For ZnSe (wurtzite), where does the minimum direct gap hit 2.332 eV, to within 0.040 eV, as we vary the thickness of a film with (10-10) faces? We find out with LDA in CP2K. Keep in mind, though, that runs are possible at 3.4, 6.9, 10.3 and 13.8 Å and nowhere in between.

Beginning at 10.3 Å, the result is 1.684 eV.

We're too low, and we need a second point to see the trend, so we run at 13.8 Å. The result is 1.579 eV.

Since the value moved away from the target, we go to the other side, at 6.9 Å, and the result is 1.854 eV.

Right direction, not enough distance, so we push on to 3.4 Å, which gives 2.355 eV.

That is close enough, and with four runs made the search is finished.